The pressure at which the lattice parameter b of TaNbN2 (Pmm2) reaches 2.9275 Å, within 0.0009 Å, is sought by calculations with PBEsol in Quantum ESPRESSO. Runs are restricted to 0, 1.5, 3 and 6 GPa.

At 0 GPa, a value of 2.9296 Å is obtained in the first run.

Because pressure usually shortens the lattice parameters, and the value so far is too high, the search was moved to 1.5 GPa. A value of 2.9251 Å was found. Neither 0 GPa nor 1.5 GPa gives a result within the tolerance, although the target of 2.9275 Å lies between them and no setting exists between the two. The best of them is 0 GPa, at 2.9296 Å. A straight line between their results meets 2.9275 Å at about 0.7 GPa.